## Finding the biaxial strain in the (001) plane that gives Li4TiCO6 (C2) a chosen volume per atom

The question now is at which biaxial strain in the (001) plane the volume per atom of Li4TiCO6 (C2) reaches 10.42 Å³, to within 0.01 Å³. I answer it with MACE-MPA-0 calculations in MACE. The runs I have available cover -3, -2, -1 and 0 % and nothing in between.

The first run, at -3 %, gives 10.20 Å³.
The value so far is too low. Since stretching a crystal usually gives it more volume, I move to -1 %, which gives 10.36 Å³.
From a straight line through the two latest points I estimate about -0.2 %. So I run at 0 %, the nearest setting available, and find 10.42 Å³.
The result lies within the tolerance of the target, so I am done after three runs.